Finding the biaxial strain in the (0001) plane that gives Co7Ir3 (P3m1) a wanted volume per atom

The question is which biaxial strain in the (0001) plane gives Co7Ir3 (P3m1) a volume per atom of 12.17 Å³, allowing a deviation of 0.01 Å³. I answer it with UPET 0.3.1, at the PET-OMat-S level. Calculations can be done at -0.5, 0, +0.5 and +1 % and at no other settings.

At 0 % the result is 12.25 Å³. The value so far is too high. Since stretching a crystal usually gives it more volume, I move to −0.5 %, which gives 12.17 Å³. With this value inside the tolerance, the search is complete after two runs.